The volume per atom of SiGe (P-6m2) was to be brought to 20.811 Å³, within 0.030 Å³, by choosing the biaxial strain in the (10-10) plane. Each run used r2SCAN in VASP 6.6.1. Runs were possible only at -1.5, -1, -0.5 and 0 %.

At −1 %, the first run gave 20.972 Å³. The last value came out too high. As stretching a crystal usually gives it more volume, the appropriate side was clear, and −1.5 % produced 20.806 Å³. The result fell inside the tolerance, so no further runs were made. The search took two runs. The runs, interpolated, gave about −1.485 % as the setting for exactly 20.811 Å³.